Matching a target basal-plane thermal expansion coefficient at 300 K within crystals that contain sodium

Among 10 crystals that contain sodium, one with a basal-plane thermal expansion coefficient at 300 K of 25 ×10⁻⁶/K is sought. The tolerance is 1 ×10⁻⁶/K. Calculations use PET-OMAD-S in UPET 0.3.1 and cover one candidate per run. Earlier calculations give the shear modulus for every candidate. The table lists them.

| candidate | structure | shear modulus (GPa) |
|---|---|---|
| NaInSi | P4/nmm | 14 |
| Na3As | P6_3/mmc | 14 |
| NaZnAs | P4/nmm | 23 |
| NaTiS2 | R-3m | 39 |
| NaTlO2 | R-3m | 39 |
| NaLiSe | P4/nmm | 21 |
| NaLiS | P4/nmm | 25 |
| NaInO2 | R-3m | 57 |
| NaScO2 | R-3m | 73 |
| Na3Sb | P6_3/mmc | 13 |

Guide for the search: earlier results for crystals that contain sodium. In these, the basal-plane thermal expansion coefficient at 300 K is mostly smaller where the shear modulus is higher. The search starts with NaLiS. The calculated basal-plane thermal expansion coefficient at 300 K is 23 ×10⁻⁶/K. The last result is too low. A crystal with a lower shear modulus is next. This is NaLiSe, with a shear modulus of 21 GPa. It gives 25 ×10⁻⁶/K. This crystal matches the target of 25 ×10⁻⁶/K. The search is complete after two runs.